Here it is shown how the biaxial strain in the (001) plane can be found at which the volume per atom of Zn7SeS6 (Imm2) equals 19.721 Å³ to within 0.010 Å³. Each run is a calculation with r2SCAN in VASP. For this question, the settings at which runs can be carried out are -1.5, -1, -0.5 and 0 %, and no others.

At -1 %, the first run gives 19.803 Å³. A value that is too high has been obtained. As stretching a crystal usually gives it more volume, the next run is made at -1.5 %. This run yields 19.718 Å³. The target is therefore met within the tolerance, and the search ends here after two runs. If the runs are interpolated, exactly 19.721 Å³ would be reached at about -1.482 %.